Among 15 crystals of two elements, we look for a mean nearest-neighbour distance of 2.623 Å, within 0.030 Å. The mean nearest-neighbour distance of each candidate is calculated in turn, with AM05 in VASP 6.6.1. The table below lists the mean atomic mass of each candidate, which is already known.

```
candidate         mean atomic mass (u)
TiTa (P4/mmm)                   114.41
CuRh3 (Pmmm)                     93.07
SiGe (P3m1)                      50.36
V3Cr (Fm-3m)                     51.21
SnSe (rock salt)                 98.84
InN (wurtzite)                   64.41
CaF2 (fluorite)                  26.02
TiNi (CsCl type)                 53.28
MoN (WC type)                    54.98
LaAu2 (P6/mmm)                  177.62
ScN (rock salt)                  29.48
ScCu (CsCl type)                 54.25
SiGe2 (I4/mmm)                   57.78
Cu2Sb (P4/nmm)                   82.95
CuO (wurtzite)                   39.77
```

We can use what is known about crystals of two elements. In earlier results, those with a higher mean atomic mass mostly had a larger mean nearest-neighbour distance, and we choose the next candidate accordingly.

Our first calculation is for SiGe, with a result of 2.391 Å.

Too low. We therefore choose Cu2Sb, with a higher mean atomic mass of 82.95 u, and obtain 2.568 Å.

From the last two results, a straight line suggests a mean atomic mass of roughly 93.08 u. Among the candidates still open, CuRh3 is closest with 93.07 u. It gives 2.613 Å.

This result agrees with 2.623 Å within the tolerance, and the search ends with this crystal after three runs.